# Determination of the biaxial strain in the (100) plane at which HfNb2VN4 (P2/m) reaches a target mean nearest-neighbour distance

The question is at which biaxial strain in the (100) plane the mean nearest-neighbour distance of HfNb2VN4 (P2/m) equals 2.181 Å, to within 0.001 Å. It is answered by PBE calculations carried out in CP2K 2026.2. Runs are available only at the following settings: -1.6, -0.8, 0, +0.8 and +1.6 %.

The initial calculation at 0 % yields 2.168 Å.

The current result is too low. It is known that stretching a crystal usually moves its atoms apart. Accordingly, +1.6 % is chosen next. Result: 2.181 Å. The tolerance is met. No further runs are made.